Setting the density of ReMoTe2S2 (P3m1) by adjustment of biaxial strain in the (0001) plane

At which biaxial strain in the (0001) plane does the density of ReMoTe2S2 (P3m1) come to 8.531 g/cm³, within 0.020 g/cm³? Calculations with PBE+D3(BJ), performed in VASP, are used to answer this. Calculations are available only at the following settings: -2, -1, 0, +1 and +2 %.

A first calculation at 0 % yields 8.316 g/cm³. With the result too low, the next setting is chosen on the side indicated by physics: stretching a crystal usually lowers its density. The run at -2 % returns 8.540 g/cm³. This satisfies the tolerance, and the search is concluded.